To find which of 13 crystals of space group R3m has a minimum optical phonon frequency of 39.37 cm⁻¹, within 1.00 cm⁻¹, we run SevenNet-l3i5 calculations in SevenNet on one candidate at a time. We start from the bulk modulus values of the candidates, which come from earlier calculations:

```
candidate   bulk modulus (GPa)
B4SbAs5                   90.6
Al5SbAs3P                 61.9
YTaCu8Ag2                130.8
InBSb2                    43.5
Al4GaSb3P2                55.1
Al5As2P3                  79.3
ZnAl2Ga2Pt                86.4
Al4InP5                   74.4
Co2Ni2Pt                 159.6
TiMoC                    189.7
NbSi7C8                  197.1
GeSnTeSe                  33.5
Ga5As4P                   62.5
```

For crystals of space group R3m, earlier results suggest that the minimum optical phonon frequency is mostly higher when the bulk modulus is higher. We let this guide the search. The first candidate is Co2Ni2Pt, with a minimum optical phonon frequency of 56.64 cm⁻¹. To come down, we choose YTaCu8Ag2, whose bulk modulus is lower, at 130.8 GPa. Its result is 52.11 cm⁻¹. A linear estimate from the last two results points to a bulk modulus near 49.8 GPa. The closest remaining candidate is Al4GaSb3P2, at 55.1 GPa, which gives 39.33 cm⁻¹. That is close enough to the target of 39.37 cm⁻¹, so this crystal is the answer.